Calculations with PBEsol in the unnamed code were used to determine the share of La replaced by Lu at which the density of La3YO6 (Pm) reaches 6.49 g/cm³, within 0.10 g/cm³. No settings other than 0, 33.3, 66.7 and 100 % were considered in the calculations.

A first run is made at 33.3 %. It gives 7.37 g/cm³.

The result lies above the target. To find the direction, a second run is performed at 0 %, which yields 6.52 g/cm³. The target 6.49 g/cm³ is thereby reached within the tolerance, and no further runs were made.